The search covers 13 crystals of space group P-6m2 and seeks a volume per atom of 11.4 Å³, within 0.5 Å³. The volume per atom of each candidate is calculated separately with PBEsol in VASP.

For all candidates, the mean atomic mass is already available, as listed below.

\begin{tabular}{lr}
\hline
candidate & mean atomic mass (u) \\
\hline
CuRu3 & 91.7 \\
Cu2AgSb & 89.2 \\
Ag2SnPbO4 & 75.7 \\
InCu9Sn2 & 77.0 \\
Mn3Fe3Ge2 & 59.7 \\
LaYBe3As4 & 61.6 \\
MnFe3 & 55.6 \\
InAu2HgSn & 165.6 \\
GaHg2BC2 & 84.3 \\
Ba2Cu2AsP & 84.6 \\
CoAu2Sn & 142.9 \\
NiPtRu2 & 114.0 \\
BaLu2Ta & 167.1 \\
\hline
\end{tabular}

Within crystals of space group P-6m2, earlier results link a higher mean atomic mass to a larger volume per atom in most cases. The candidates are chosen accordingly.

For Ba2Cu2AsP, the first candidate, the calculation gives 23.3 Å³. This result is too high, so the next candidate has a lower mean atomic mass: MnFe3, with 55.6 u. It gives 9.9 Å³. A linear estimate from the last two results puts the target near a mean atomic mass of 58.8 u. The nearest remaining candidate is Mn3Fe3Ge2 (59.7 u), which yields 11.4 Å³. The crystal therefore meets the requirement, and no further candidate is examined.